Goal of this search: a density of 9.77 g/cm³ for Ni3Pd (Fm-3m), with a tolerance of 0.02 g/cm³. The setting varied is pressure. Calculations use PBE in VASP 6.6.1. Each run must use one of the listed settings. These are 0, 2, 4 and 8 GPa.

We start at 8 GPa. The result is 10.00 g/cm³. We know that pressure raises the density. The current value is too high. This points to 4 GPa as the next setting. The result is 9.81 g/cm³. Right direction, too short a step. We go on to 2 GPa and get 9.70 g/cm³. No setting meets the tolerance. The target of 9.77 g/cm³ lies between the results for 2 GPa and 4 GPa, which are neighbours. Neither is close enough. The closest is 4 GPa, with 9.81 g/cm³. A straight line between the two results reaches the target at about 3.3 GPa.